# Pressure as a route to a target volume per atom in SrS (rock salt)

For SrS (rock salt), the aim is a volume per atom of 25.784 Å³, within 0.200 Å³, and the pressure needed for it is sought through calculations with CHGNet 0.3.0 in the chgnet package. Runs could be performed at 0, 2, 4, 6 and 8 GPa and at no other settings.

At 0 GPa, the first run yields 27.928 Å³.

The value so far was too high. Since pressure lowers the volume per atom, the next run moved to 4 GPa, which gave 25.782 Å³.

Since this is within the tolerance of the target value, the search was complete after two runs.